The question addressed was at what pressure the density of W2N3 (P6_3/mmc) would be 12.230 g/cm³, with a tolerance of 0.030 g/cm³. It was answered by a series of r2SCAN+D3(BJ) calculations in the unnamed code. Only the settings 0, 1.5, 3, 4.5 and 6 GPa were accessible to the calculations.

A first calculation was carried out at 6 GPa and gave 12.846 g/cm³. The current value was too high, and because pressure raises the density, the search turned to the side this implied. At 4.5 GPa the result was 12.725 g/cm³. Drawing a straight line through the two most recent results gave an estimate of about -1.6 GPa. At 0 GPa, the nearest setting available, the value was 12.242 g/cm³. As this was within the tolerance, the search stopped at that point.